At which biaxial strain in the (001) plane does ZrTiSnPbO6 (Imm2) have an in-plane stress of 2.1 GPa, within 0.3 GPa? Calculations with r2SCAN in VASP provide the answer. The calculations can only be run at the following settings: -2.4, -1.2, +1.2 and +2.4 %.

At +2.4 %, the starting point, the result is 4.5 GPa.
Our current result is too high. We know from physics that more stretching needs more tensile stress. This points to +1.2 % as the next setting, and the calculation gives 2.1 GPa.
This is within the tolerance of the target, so the search ends here.